Calculations with PBEsol in VASP determine which pressure brings the lattice parameter c of Pd3PtSi2Ge2 (Pm) to 6.0415 Å, within 0.0030 Å. For this search, runs are limited to 0, 2, 4 and 6 GPa.

At 0 GPa, the first calculation yields 6.1008 Å. The current value is too high. Since pressure usually shortens the lattice parameters, the next run moves to 4 GPa, which gives 6.0593 Å. A straight line through the last two runs reaches the target at about 5.7 GPa. The nearest available setting is 6 GPa, which gives 6.0415 Å. This meets the target of 6.0415 Å within the tolerance, and the search is complete after three runs.